To find which of 12 crystals of space group R3m that contain bromine has a lattice parameter a of 4.496 Å within 0.020 Å, candidates are calculated singly with rev-vdW-DF2 in VASP.

The table lists the known mean atomic mass of every candidate.

```
candidate  mean atomic mass (u)
CoIBr                     88.58
PdBrCl                    73.92
Ga2AsBr                   73.57
NaAlBrN                   35.97
ZnNiPBr                   58.74
PbIBr                    138.00
PdIBr                    104.41
Mn2SbBr                   77.89
AlInBrN                   58.93
Mn2AsBr                   66.18
NiBrCl                    58.02
Mn2BiBr                   99.69
```

Among crystals of space group R3m that contain bromine, a higher mean atomic mass has mostly gone with a larger lattice parameter a in earlier results. The search uses this to pick the next candidate. The first candidate is Ga2AsBr, with a lattice parameter a of 4.045 Å. Since the value is below the target, Mn2BiBr is chosen for its higher mean atomic mass of 99.69 u. Its result is 3.671 Å. Mn2BiBr goes against the rule of thumb and moves away from the target. Other factors than the mean atomic mass play a part, and the search goes on. With the value too low, the next candidate is PbIBr, with a higher mean atomic mass (138.00 u). It yields 4.496 Å. This crystal meets the target of 4.496 Å, so the search stops here.